The objective is to find, among 15 films with (11-20) faces that contain selenium, a crystal whose ionisation energy is 5.636 eV within 0.070 eV. Each candidate is calculated separately with LDA in SIESTA. All crystal structures had been relaxed with PBE before the present calculations were made. For each candidate, the band gap is already known from previous calculations and is listed below.

```
candidate            crystal structure                     film  band gap (eV)
SnPbSeS(11-20)                     R3m                    6.4 Å          0.497
Mg3Se2S(11-20)                    P3m1                    8.3 Å          2.775
ZnSe(11-20)                          –   8 Å, Se at the surface          2.180
ZrCdSeC(11-20)                    P3m1                    8.0 Å          0.839
Pb2SeS(11-20)                     R-3m                    8.6 Å          1.172
SnPbTeSe(11-20)                    R3m                    8.9 Å          0.811
Zn2SeS(11-20)                        –    8 Å, S at the surface          2.278
Cd2SeS(11-20)                     P3m1                    8.6 Å          1.712
Zn2TeSe(11-20)                       –   8 Å, Te at the surface          2.248
PtTeSe(11-20)                     P3m1                    3.9 Å          0.569
Y2Al2SeO5(11-20)                     –  11 Å, Se at the surface          2.560
Zn3Cd2SeS4(11-20)                  R3m                    8.0 Å          2.063
Zn2Hg3Te3Se2(11-20)                R3m                    6.7 Å          1.234
Zn3Se2S(11-20)                    P3m1                    4.0 Å          2.839
ZnHg2SeS2(11-20)                  P3m1                    8.3 Å          1.179
```

For films with (11-20) faces that contain selenium, earlier results indicate that the ionisation energy is mostly higher where the band gap is larger. This trend is used to select the next candidate. A first calculation, for ZrCdSeC(11-20), gives 4.683 eV. Since the result falls short of the target, the next candidate should have a larger band gap. This is Cd2SeS(11-20) (1.712 eV), which gives 6.229 eV. A linear estimate from the last two results places the target near a band gap of 1.377 eV. The closest remaining candidate is Zn2Hg3Te3Se2(11-20), at 1.234 eV. Its result is 5.405 eV. Outcome: the target of 5.636 eV was not reached. Taken together with the guiding rule, the results so far place the wanted band gap between 1.234 eV and 1.712 eV. No candidate not yet tried has a value in that interval, and the search has accordingly been stopped. The closest value obtained was 5.405 eV, for Zn2Hg3Te3Se2(11-20).